**Ga3In3WO12 (R3): adjusting biaxial strain in the (0001) plane to reach a set strain normal to the plane**

This search aimed to find the biaxial strain in the (0001) plane that brings the strain normal to the plane of Ga3In3WO12 (R3) to −1.69 %, within 0.20 %. All runs used PET-OMat-S in UPET. Calculations could be set up at -2, -1, +1 and +2 % and at no other settings.

We started at +1 %, which gave −0.84 %.

Because a crystal that is stretched in a plane usually gets thinner across it and the last result was too high, the next setting followed directly: +2 %. Its run gave −1.67 %. With that, the target was met and the search was closed.